Goal: a formation energy of -1.695 eV/atom, with a tolerance of 0.060 eV/atom. Candidates: 12 crystals that contain nitrogen. Method: PET-OMAD-S in UPET 0.3.1, one crystal per run.

Known from earlier calculations, the mean nearest-neighbour distance values of the candidates are as follows.

```
candidate	mean nearest-neighbour distance (Å)
YGa4InN6 (Cm)	1.98
ZrNb3N4 (Pm-3m)	2.21
Ga2AsN (R3m)	2.09
Sc3B2N5 (I4/mmm)	1.80
AlGa2In2N5 (C222)	1.99
YSc3GaInN6 (Cm)	2.20
ZrSi4GeN8 (C2/m)	1.85
ZrHf2CN2 (C2)	2.25
AlGa2AsN4 (P-4m2)	1.96
Zr7HfC2N6 (Pm)	2.27
Si2GeSn3N8 (C2)	1.81
Y3Sc4N7 (C2/m)	2.27
```

In earlier results on crystals that contain nitrogen, mean nearest-neighbour distances and formation energies mostly move in opposite directions: a larger mean nearest-neighbour distance, a lower formation energy. That guides the choice.

First up: YGa4InN6. Result: -0.597 eV/atom. Too high. A crystal with a larger mean nearest-neighbour distance comes next: Zr7HfC2N6, at 2.27 Å. It gives -1.745 eV/atom. The search ends here, after two runs. This crystal is the one sought.